At which biaxial strain in the (0001) plane does the band gap of AlGa3AsP3 (R3m) come to 0.782 eV, within 0.030 eV? This is determined below with PBEsol in VASP. The settings considered here are restricted to 0, +1, +2 and +3 %.

A first calculation at 0 % gives 1.360 eV.

Since the result at the outermost setting already exceeded the target, only settings on one side were left. The calculation was then repeated with +1 %, which gave 1.215 eV.

Since the target was approached but not reached, the setting is moved further, to +3 %, resulting in 0.778 eV.

This lies within the tolerance, and the search was concluded after three runs.

By interpolation between the runs, the target of exactly 0.782 eV is placed at about +2.98 %.